**Matching a wanted electron affinity within films with (100) faces that contain oxygen**

Target: an electron affinity of 2.6 eV within 0.2 eV, among 14 films with (100) faces that contain oxygen. Each candidate is calculated in turn with LDA in GPAW. Geometries come from a prior relaxation with PBE. Earlier calculations provide the band gap of every candidate, listed below.

```
candidate       crystal structure                   film  band gap (eV)
ZnO(100)                 P4_2/mnm                 11.2 Å          0.968
BeO(100)                 P4_2/mnm                  9.3 Å          6.546
SnO2(100)                       –  7 Å, O at the surface          1.480
VAlO4(100)                  I-4m2                  3.7 Å          2.720
Ga2O3(100)                   C2/m                 18.2 Å          1.884
Mg5CdO6(100)                 C2/m                  9.2 Å          0.883
HfGeO4(100)                 I-4m2                  7.7 Å          2.496
NbGaO4(100)                  Cmmm                 13.1 Å          1.103
TiSnPb2O6(100)               I4/m                 11.4 Å          1.935
HfSnO4(100)                  Cmmm                 10.3 Å          0.953
TiO2(100)                P4_2/mnm                 11.6 Å          1.981
SiGeO4(100)                  Cmmm                  6.1 Å          3.006
HfO2(100)                P4_2/nmc                 10.8 Å          3.717
Li2SO4(100)                P2_1/c                  8.1 Å          5.790
```

For films with (100) faces that contain oxygen, earlier results link a larger band gap mostly to a smaller electron affinity. The search uses this to choose candidates.

For HfGeO4(100), the first candidate, the electron affinity is 4.5 eV. Too high. Next is HfO2(100), whose band gap is larger at 3.717 eV, giving 2.5 eV. The result is within the tolerance, and this crystal is the one sought.